My question here is which of 13 crystals that contain arsenic reaches a Young's modulus of 194 GPa, with a tolerance of 6 GPa. I answered it by calculating candidates one after another with PET-MAD-S 1.6 in UPET.

Earlier calculations provide the mean nearest-neighbour distance of every candidate, and I collect them here.

```
candidate            mean nearest-neighbour distance (Å)
Mg3GaAs (Pm-3m)                                    2.701
GaIn2As2P (I-4m2)                                  2.521
GaIn2AsP2 (Cm)                                     2.450
AlGa2AsN2 (C222_1)                                 2.038
Al3SbAsP (Imm2)                                    2.473
Ga3SbAsP (Cm)                                      2.431
La2Be3As4 (P-6m2)                                  2.379
CdPbAs2 (P-4m2)                                    2.662
NaScAg2As2 (P-62m)                                 2.748
Na2AgAs (Cmcm)                                     2.785
Al3Ga3Sb2As2P2 (Pm)                                2.438
AlGa2AsN4 (Pm)                                     1.899
In8AsN7 (Cm)                                       2.186
```

My choice is guided by earlier results for crystals that contain arsenic, in which those with a larger mean nearest-neighbour distance mostly show a lower Young's modulus.

The search starts with Na2AgAs. Its Young's modulus is 43 GPa.

Too low. The next choice is therefore AlGa2AsN2, with a smaller mean nearest-neighbour distance of 2.038 Å. Its result is 191 GPa.

With this, I have found the crystal sought. The search took two runs.